We look for the strain along [001] under uniaxial stress that gives In4Ag3 (I4/mmm) a mean nearest-neighbour distance of 3.0111 Å, within 0.0004 Å, using r2SCAN calculations in the unnamed plane-wave code. The settings that can be run are -1.5, -0.75, 0, +0.75 and +1.5 %, and nothing in between.

We start at 0 % and obtain 3.0073 Å.

So far the result is too low, and it is known that stretching a crystal usually moves its atoms apart. The search therefore continues with +1.5 % and obtains 3.0109 Å.

With this, the result is within the tolerance and we stop after two runs.